Runs with PBEsol in VASP are used to find a crystal with a density of 3.78 g/cm³, within 0.20 g/cm³. There are 12 crystals that contain sulfur to choose from, and they are calculated one at a time. The candidates and their known mean atomic mass are listed below.

| candidate | mean atomic mass (u) |
|---|---|
| Hg3Te2S (I-4m2) | 148.17 |
| MgZnCd2Te2S2 (P1) | 79.23 |
| Na2Cd3S4 (P-43m) | 56.83 |
| NbAg3Te3S (R3m) | 103.92 |
| HfSnSe2S2 (C2) | 86.54 |
| Ag2S (P2_12_12_1) | 82.60 |
| W5S8 (C2/m) | 90.44 |
| BaTiS3 (cubic perovskite) | 56.28 |
| MgBeCd2S4 (P3m1) | 48.30 |
| Y3Sb2S (P-3m1) | 90.38 |
| Mg3Sn3SeS5 (P3m1) | 55.69 |
| Sb4SeS5 (P2_1/m) | 72.63 |

For crystals that contain sulfur, earlier results link mean atomic mass and density. A higher value of one mostly comes with a higher value of the other. The choice of candidates follows this.

1. Ag2S is calculated first. It gives 7.90 g/cm³.
2. The value is above the target. The next candidate should have a lower mean atomic mass. MgBeCd2S4 has 48.30 u, and it gives 3.72 g/cm³.

This is within the tolerance. This crystal is the one sought.